Which of 13 crystals that contain oxygen has a density of 8.02 g/cm³, within 0.20 g/cm³? The density is calculated with MACE-MPA-0 in MACE, one candidate at a time.

Each candidate's mean atomic mass is known from the outset and appears in the table below.

| candidate | mean atomic mass (u) |
|---|---|
| MgZnCd2O4 (P1) | 47.3 |
| Sr2LaRuO6 (R-3) | 51.1 |
| TiTaO4 (P-42_1m) | 48.8 |
| InBi2BrO4 (P4/mmm) | 84.6 |
| Li2Nb2ZnO7 (I4/mmm) | 31.4 |
| KScZr2O6 (Pmm2) | 36.2 |
| SrCaCo2O4 (I4/mmm) | 38.7 |
| CdSeO3 (R-3c) | 47.9 |
| KLaTi2O6 (Amm2) | 37.0 |
| TaAgO3 (R3c) | 67.4 |
| BaSrZrPbO6 (Pmmm) | 61.9 |
| Sc2TiSiO7 (Cm) | 25.3 |
| Al3InO6 (R32) | 29.2 |

In crystals that contain oxygen, as earlier calculations show, a higher mean atomic mass mostly coincides with a higher density. The search takes this tendency as its guide.

The first calculation, for Al3InO6, yields 4.97 g/cm³. The last result lies below the target, which points to a crystal with a higher mean atomic mass. BaSrZrPbO6, at 61.9 u, produces 6.60 g/cm³. The result falls short of the target, and the search turns to a higher mean atomic mass. The choice is InBi2BrO4, at 84.6 u, which yields 8.06 g/cm³. This crystal fulfils the requirement, and no further candidates need to be examined.